The question is which of 17 crystals of space group R-3 reaches a lattice parameter a of 6.44 Å to within 0.10 Å. Candidates are calculated one after another with rigid-ion Morse in LAMMPS.

Known mean atomic mass of the candidates:

```json
[
  {"candidate": "CaZrO3", "mean atomic mass (u)": 35.9},
  {"candidate": "Sc4Zr3O12", "mean atomic mass (u)": 34.0},
  {"candidate": "TiSn3O8", "mean atomic mass (u)": 44.3},
  {"candidate": "Zr3SnO8", "mean atomic mass (u)": 43.4},
  {"candidate": "ScAl3O6", "mean atomic mass (u)": 22.2},
  {"candidate": "SrSnO3", "mean atomic mass (u)": 50.9},
  {"candidate": "ZnGeO3", "mean atomic mass (u)": 37.2},
  {"candidate": "Ba2Zr7O16", "mean atomic mass (u)": 46.8},
  {"candidate": "Sr2Zr7O16", "mean atomic mass (u)": 42.8},
  {"candidate": "Li8SnO6", "mean atomic mass (u)": 18.0},
  {"candidate": "CoSnO3", "mean atomic mass (u)": 45.1},
  {"candidate": "ZrSn3O8", "mean atomic mass (u)": 47.9},
  {"candidate": "CaTiO3", "mean atomic mass (u)": 27.2},
  {"candidate": "MgSnO3", "mean atomic mass (u)": 38.2},
  {"candidate": "MgGeO3", "mean atomic mass (u)": 29.0},
  {"candidate": "Sc2O3", "mean atomic mass (u)": 27.6},
  {"candidate": "MgSiO3", "mean atomic mass (u)": 20.1}
]
```

The choice is guided by earlier results for crystals of space group R-3: in most of them, a higher mean atomic mass is accompanied by a larger lattice parameter a. Candidate 1: CaTiO3. Result: 5.27 Å. Too low. Moving to a higher mean atomic mass, the search takes Sr2Zr7O16, whose mean atomic mass is 42.8 u, and obtains 6.44 Å. The result matches the target of 6.44 Å, so this crystal is the one looked for, found after two runs.